Finding the right biaxial strain in the (111) plane for a chosen phonon-limited hole mobility at 300 K normal to the strained plane in Sr3SbN (Pm-3m)

The task is to find the biaxial strain in the (111) plane at which Sr3SbN (Pm-3m) has a phonon-limited hole mobility at 300 K normal to the strained plane of 175.1 cm²/(V s), within 1.0 cm²/(V s), using PBEsol calculations in Quantum ESPRESSO 7.5. For the mobility, the bands were fitted to HSE06 in VASP, and the electron–phonon couplings come from a GGA in Quantum ESPRESSO. Runs are possible at 0, +0.8, +1.6 and +2.4 %, and at no other settings.

The search opens at 0 %, with a result of 148.0 cm²/(V s). A shortfall at the very edge of the range tells us where not to look. The search therefore continues on the one remaining side with +0.8 %, which returns 156.1 cm²/(V s). The last two points, joined by a straight line, suggest about +2.68 %. Taking the nearest setting, +2.4 %, the result is 175.6 cm²/(V s). With that, the target of 175.1 cm²/(V s) is met within the tolerance after three runs.